## Which biaxial strain in the (001) plane gives the wanted density for Sr6ZnRu2O12 (C2/m)

At which biaxial strain in the (001) plane does the density of Sr6ZnRu2O12 (C2/m) equal 5.472 g/cm³, within 0.007 g/cm³? Calculations with PBE in VASP settle it. The search is limited to 0, +0.75, +1.5 and +2.25 %. Runs cannot be made at any other setting.

At 0 %, the first calculation gives 5.521 g/cm³. So far the result is too high. Since stretching a crystal usually lowers its density, the search moves to +0.75 %. That run gives 5.472 g/cm³. The target is met. The search ends here, after two runs.